# Fermi velocity of HfN (rock salt) as a function of pressure

The aim is to find the pressure for which HfN (rock salt) has a Fermi velocity of 11.744 ×10⁵ m/s, with a tolerance of 0.030 ×10⁵ m/s. Each run is a calculation with r2SCAN in VASP 6.6.1. Keep in mind that runs exist for 0, 5, 10 and 20 GPa only.

We start at 0 GPa, which gives 11.126 ×10⁵ m/s. The first run was made at an extreme setting, and the result was below the target. Only one side of the range is left to try. With 5 GPa the value is 11.295 ×10⁵ m/s.

From a linear estimate based on the last two runs, the target should lie at about 18.3 GPa. Running at 20 GPa, the closest available setting, gives 11.744 ×10⁵ m/s. The result lies within the tolerance, and no further runs are needed.